One candidate at a time, the minimum direct gap of 14 crystals that contain rubidium is calculated with r2SCAN in GPAW until one comes to 2.747 eV within 0.200 eV. Before the calculations, the structures were relaxed using PBE.

Listed below is the mean atomic mass of each candidate, known beforehand.

| candidate | structure | mean atomic mass (u) |
|---|---|---|
| RbKGeF6 | P3m1 | 34.6 |
| Rb3Bi | P6_3/mmc | 116.3 |
| CsRbGeF6 | F-43m | 45.0 |
| RbLuS2 | R-3m | 81.1 |
| Rb4SnO4 | P-1 | 58.3 |
| CsRbHf2Cu2N4 | I-42m | 75.8 |
| Rb2PdC2 | P-3m1 | 60.3 |
| Rb2NiF6 | Fm-3m | 38.2 |
| RbLiTa2O6 | Amm2 | 55.0 |
| Rb5H4Cl | I4/mmm | 46.7 |
| Rb2Au2I3Cl3 | Fmm2 | 105.2 |
| RbAlF4 | P4/mbm | 31.4 |
| Rb4PdPtF12 | R-3m | 48.4 |
| CsRbAu2 | P4/mmm | 153.1 |

Earlier results for crystals that contain rubidium show that those with a higher mean atomic mass mostly have a smaller minimum direct gap, which guides the choice.

A first calculation, for Rb5H4Cl, gives 3.214 eV.

The last result is too high, so a crystal with a higher mean atomic mass comes next: RbLiTa2O6, at 55.0 u. It gives 3.317 eV.

The rule of thumb fails for RbLiTa2O6, whose result lies further from the target. The mean atomic mass is not the only factor. The search goes on. As the value is above the target, Rb2PdC2 is chosen next for its higher mean atomic mass of 60.3 u. It yields 1.682 eV.

That is too low. The next candidate has a lower mean atomic mass: Rb4SnO4 (58.3 u), which gives 2.727 eV.

The result is close enough to the target, and the search among crystals stops here.